Which of 14 films with (010) faces has an ionisation energy of 5.49 eV, within 0.10 eV? We calculate the ionisation energy for one candidate at a time with HSE06@PBE in GPAW 26.7.0. We used crystal structures relaxed earlier with PBEsol. For reference, the following table lists the band gap of each candidate, taken from earlier calculations.

```
candidate       crystal structure    film  band gap (eV)
AgBi2S3Cl(010)             P2_1/m   7.9 Å          1.887
GaIn2AsP2(010)               Imm2  12.3 Å          1.577
NaBiS2(010)                  Fdd2   8.7 Å          1.325
MgSnO2(010)                P2_1/m   5.3 Å          2.355
YNbO4(010)                   C2/c  16.4 Å          5.313
Ga2SiGeO7(010)                 Cm  12.4 Å          4.532
AlBN2(010)                 Pmc2_1  10.0 Å          3.286
LiHC2O2(010)                  P-1  14.1 Å          4.505
Ga4Sb2AsP(010)                 Cm   8.3 Å          1.361
ZnBeTeS(010)                   Cm   9.7 Å          2.846
BaSeS(010)                     Cc   7.2 Å          2.051
MgZn2O3(010)                 Imm2   4.8 Å          3.605
ZnGeN2(010)                Pna2_1   9.6 Å          3.002
GeSnN2(010)                  Ima2   7.7 Å          2.011
```

Earlier work on films with (010) faces suggests a helpful rule for them: where the band gap is larger, the ionisation energy is mostly higher as well. This guides the choice.

Our first calculation, for ZnGeN2(010), yields 6.97 eV.

With the result above the target, we try GaIn2AsP2(010), whose band gap of 1.577 eV is smaller. Its result is 5.34 eV.

A linear estimate through the two most recent results gives a band gap of about 1.708 eV. Of the candidates still available, AgBi2S3Cl(010) lies nearest at 1.887 eV, and its result is 5.92 eV.

Where does this leave the search? Judging by the results and the rule used to choose candidates, the wanted band gap lies between 1.577 eV and 1.887 eV. None of the remaining candidates sits in that window, so the search ends after three runs. The best we found was 5.34 eV for GaIn2AsP2(010).